### The maximum zone-centre phonon frequency without LO shift of crystals of space group P1: a search for a target value

We have 13 crystals of space group P1. We want one with a maximum zone-centre phonon frequency without LO shift of 308.31 cm⁻¹, give or take 20.00 cm⁻¹. Each candidate is calculated in turn, using PET-OMat-S in UPET. From earlier calculations, we have the following values of volume per atom.

\begin{tabular}{lr}
\hline
candidate & volume per atom (Å³) \\
\hline
K2Li8NbVO10 & 11.07 \\
Zn2HgSe3 & 23.36 \\
Mg4HfSi2SnN8 & 12.51 \\
Mg3CdSi2Ge2N8 & 11.81 \\
ZnAg2HgAs2S6 & 22.77 \\
Mg4ZrSi2SnN8 & 12.56 \\
Al4Sb2AsP & 25.92 \\
Li4SiGeS6 & 20.27 \\
CuAg2HgAs2S6 & 22.40 \\
Al3Ga3AsP5 & 21.30 \\
Zn2HgTe3 & 28.65 \\
PtPb3P2 & 26.48 \\
AlGa3Sb2P6 & 22.24 \\
\hline
\end{tabular}

Among crystals of space group P1, a larger volume per atom mostly goes with a lower maximum zone-centre phonon frequency without LO shift. This guides our choice. Our first calculation is for Al4Sb2AsP. It gives 383.73 cm⁻¹. Above the target, so the next candidate should have a larger volume per atom. Zn2HgTe3, at 28.65 Å³, gives 197.43 cm⁻¹. Draw a straight line through the last two results. It puts the target at a volume per atom of about 27.03 Å³. Of the candidates left, PtPb3P2 comes nearest, at 26.48 Å³. It gives 308.04 cm⁻¹. That is our crystal. In total we made three runs.